We sought, among 15 crystals of four elements, one with a formation energy of −0.8400 eV/atom, within 0.0900 eV/atom. The formation energy was calculated for one candidate at a time, using PBEsol in VASP 6.6.1.

Each candidate's mean atomic mass, known in advance, appears in the table below.

| candidate | structure | mean atomic mass (u) |
|---|---|---|
| Hf2TaNbC4 | C2/m | 84.86 |
| Li6AsPO8 | Pm | 17.22 |
| HfTiCuSb3 | Pmm2 | 109.20 |
| Mg2Sc3GaO8 | R-3m | 27.23 |
| NaNb4O5F | P4/mmm | 44.87 |
| Ag2Sb2Te3Se | I4/mmm | 115.13 |
| Fe8Co4Ni3Pd | Pmm2 | 60.31 |
| TaNbTl2O6 | P4/mmm | 77.86 |
| Ni4Pt3RuSi8 | Pm | 71.61 |
| YGa3In2N6 | P3m1 | 50.98 |
| La4B2N3O2 | Cm | 59.21 |
| Ga2Cu2SeS3 | I4/mmm | 55.21 |
| Sn4Pb2Se3S3 | P2/m | 101.86 |
| CdSn2TeSe2 | C2/c | 105.90 |
| Ba2CaWS6 | I4/m | 69.09 |

Guided by earlier results for crystals of four elements, candidates were chosen on the basis that a higher mean atomic mass mostly goes with a higher formation energy among them. Starting with Mg2Sc3GaO8, we obtain a formation energy of −3.0723 eV/atom. The result falls short of the target. Moving to a higher mean atomic mass, we calculated Sn4Pb2Se3S3 (101.86 u) and obtained −0.4671 eV/atom. From the last two results, a straight line meets the target at a mean atomic mass of roughly 91.18 u. Among those left, Hf2TaNbC4 is nearest with 84.86 u, and its result is −0.8804 eV/atom. With this result within the tolerance, the crystal meets the target of −0.8400 eV/atom, and no further candidates were examined.